The aim is to find the pressure at which HfSnPb2O6 (I4mm) has a lattice parameter a of 5.751 Å, to within 0.003 Å. The runs use PBEsol in GPAW. Calculations can be done at 0, 2, 4 and 6 GPa and at no other setting.

The first run, at 0 GPa, gives 5.799 Å. The value so far is too high. Since pressure usually shortens the lattice parameters, the next setting to try is 2 GPa. It gives 5.775 Å. The last two runs, joined by a straight line, point to about 4.0 GPa. So the next run is at 4 GPa, the nearest setting available, and it gives 5.752 Å. That is within the tolerance, so the search stops here.